## Finding the pressure that gives Li2TaNbO6 (R3) a chosen minimum direct gap

Let me now determine at which pressure the minimum direct gap of Li2TaNbO6 (R3) equals 5.859 eV to within 0.010 eV. I calculate it with PBEsol0, running the unnamed code. Before these calculations, the structures had been relaxed with another method, namely PBEsol. The runs I have available cover 0, 2, 4, 6 and 8 GPa and nothing in between.

At 0 GPa I obtain 5.764 eV. My first run used a setting at one end of the range, and the value came out too low. That leaves settings on one side only, so I try 2 GPa next, which gives 5.816 eV. Drawing a straight line through the last two results, I expect the target near 3.7 GPa. I take the closest available setting, 4 GPa, and get 5.865 eV. This is near enough to 5.859 eV, and the search is finished.